Finding the pressure at which In2Ag (I4/mcm) reaches a chosen c-axis Drude plasma energy

Calculations with PBEsol in the unnamed code are used to find out which pressure brings the c-axis Drude plasma energy of In2Ag (I4/mcm) to 7.768 eV, to within 0.020 eV. Only a fixed set of settings is available for the runs, namely 0, 1, 2 and 4 GPa.

The first run, at 4 GPa, gives 8.241 eV. Since the first result was too high and it came from the setting at the very end of the range, the search had to move in the only direction left. This led to 1 GPa, which gave 7.915 eV. A straight line through the last two runs reaches the target at about -0.4 GPa. The nearest setting available is 0 GPa, which gives 7.754 eV. The result is within the tolerance, so the search is complete after three runs.